To find which of 10 films that contain sulfur had an ionisation energy of 6.3 eV (tolerance 0.1 eV), I calculated the ionisation energy candidate by candidate using VASP 6.6.1 with PBEsol. The mean nearest-neighbour distance of each candidate was already known from earlier calculations:

| candidate | crystal structure | film | mean nearest-neighbour distance (Å) |
|---|---|---|---|
| MgCdTeS(11-20) | P3m1 | 6.5 Å | 2.506 |
| KInS2(11-20) | R-3m | 5.8 Å | 2.649 |
| PbSO3(010) | P2_1/m | 8.0 Å | 1.734 |
| CaMgS2(11-20) | R-3m | 5.7 Å | 2.580 |
| Cd5SeS4(100) | Imm2 | 6.2 Å | 2.487 |
| ZnCdSeS(11-20) | P3m1 | 6.1 Å | 2.358 |
| RbSO2F(001) | P2_1/m | 20.4 Å | 1.830 |
| Cd2HgS3(11-20) | P3m1 | 6.2 Å | 2.477 |
| Si2CSO(010) | Cc | 6.2 Å | 1.782 |
| ZnAsS(010) | Pnma | 3.7 Å | 2.286 |

For films that contain sulfur, a larger mean nearest-neighbour distance had mostly gone with a lower ionisation energy in earlier results. I chose candidates with that in mind.

I started with ZnCdSeS(11-20), which gave 6.0 eV. That was too low, so I took a crystal with a smaller mean nearest-neighbour distance next: ZnAsS(010), with a mean nearest-neighbour distance of 2.286 Å. It gave 5.0 eV. The step to ZnAsS(010) led away from the target, against expectation, so the mean nearest-neighbour distance did not tell the whole story. The search continued. Since the value was too low, I went for Si2CSO(010), with a smaller mean nearest-neighbour distance of 1.782 Å. It came out at 6.5 eV. A linear estimate from the previous two results put the target at a mean nearest-neighbour distance near 1.849 Å. Next was RbSO2F(001), whose mean nearest-neighbour distance of 1.830 Å was the closest left, and it came out at 6.3 eV. With 6.3 eV, RbSO2F(001) met the target, and I stopped there after four runs.